The minimum optical phonon frequency of WMoSe4 (single layer) should come to 89 cm⁻¹, within 1 cm⁻¹. I searched for the biaxial strain in its plane that does this, using MACE-MPA-0 in MACE 0.3.16. Keep in mind that the settings are limited to 0, +1, +2 and +3 %.

I began with a run at 0 %. It came out at 104 cm⁻¹. My first run was at an end of the range. The value came out too high. That leaves settings on one side only, so I moved to +2 %. It gives 96 cm⁻¹.

A linear estimate from the last two runs puts the target near +3.8 %. I used +3 %, the closest setting available. The result was 89 cm⁻¹. This lies within the tolerance of the target. The search took three runs.